The aim of this search is to identify, among 13 crystals that contain scandium, one whose elastic constant C13 equals 34.87 GPa to within 5.00 GPa. Each candidate was calculated individually with UPET 0.3.1 at the PET-OMAD-S level.

Each candidate's volume per atom is already known from earlier calculations, and the values are tabulated as follows.

| candidate | structure | volume per atom (Å³) |
|---|---|---|
| YSc3P4 | R-3m | 19.047 |
| YSc2In3N6 | P3m1 | 12.364 |
| Sc6CdB2Sb | P4/mmm | 19.557 |
| ScNbCS | R3m | 13.868 |
| CsSc2AsC | P4mm | 28.396 |
| ScAl2InN4 | P4mm | 10.272 |
| ScTi6Ta | P-6m2 | 17.439 |
| Sc6InB2Sb | P4/mmm | 19.531 |
| Cs2ScTlCl6 | P4/mmm | 32.219 |
| ScSe | NiAs type | 19.912 |
| ScInS2 | P6_3/mmc | 21.441 |
| ScInN2 | I-42d | 14.834 |
| Sc2CuGeN4 | P-6m2 | 12.013 |

The choice of the next candidate draws on earlier results for crystals that contain scandium, in which a larger volume per atom was mostly accompanied by a lower elastic constant C13.

The first calculation, for CsSc2AsC, yields an elastic constant C13 of 12.56 GPa. As the result falls short of the target, we turned to ScInS2, whose volume per atom is smaller (21.441 Å³). The calculated value is 32.16 GPa. This is the crystal sought, identified after two runs.